## Locating the biaxial strain in the (0001) plane at which SiPbSe3 (R3m) attains a required density of states near the Fermi level

To identify the biaxial strain in the (0001) plane giving a density of states near the Fermi level of 0.282 states/eV per atom (tolerance 0.004 states/eV per atom) for SiPbSe3 (R3m), we performed LDA calculations in SIESTA at several settings. Prior to these calculations, the geometries were optimised with rev-vdW-DF2. Runs are available at -1.6, -0.8, 0, +0.8 and +1.6 % and at no other settings.

We began at 0 %, which yields 0.233 states/eV per atom. The value falls short of the target. To establish the direction of change, we ran a second calculation at -0.8 %, which yields 0.208 states/eV per atom.

A straight line through the last two runs reaches the target at about +1.57 %. The nearest available setting is +1.6 %, which gives 0.283 states/eV per atom. This lies within the tolerance, and the search ends here.

The table below lists all the calculations described above in the order in which they were carried out.

```
strain (%)	DOS within 0.2 eV of the Fermi level (states/eV per atom)
0	0.233
-0.8	0.208
1.6	0.283
```